We calculate the elastic constant C12 of 9 crystals of space group R-3m one after the other with PET-MAD-S 1.6 in UPET 0.3.1, until a value lies within 5.0 GPa of 124.4 GPa.

The candidates and their volumes per atom, as obtained in earlier calculations, are as follows.

```
candidate  volume per atom (Å³)
MgBeSe2                  17.706
Li4AgBr5                 21.284
TaNb6C7                  11.335
Mo2P2O                   18.111
Pb5Te2S3                 29.937
ScAl2GaN4                 9.248
SiSn                     27.261
BaPbCl2F2                25.792
Hf3Si3N8                 10.734
```

Within crystals of space group R-3m, earlier results link a larger volume per atom to a lower elastic constant C12 in most cases. Candidates are chosen with this in mind.

For Li4AgBr5, the first candidate, the elastic constant C12 comes out at 18.2 GPa. That is too low, so a crystal with a smaller volume per atom comes next: ScAl2GaN4, with a volume per atom of 9.248 Å³. It gives 131.9 GPa. A straight line through the last two results puts the target at a volume per atom of about 10.042 Å³. Of the remaining crystals, Hf3Si3N8 comes nearest (10.734 Å³) and gives 145.2 GPa. The result for Hf3Si3N8 moved away from the target, against the rule of thumb, so the volume per atom is not all that counts. The search continues. To bring the value down, TaNb6C7 is chosen for its larger volume per atom of 11.335 Å³. It yields 124.3 GPa. This is the crystal the search was looking for.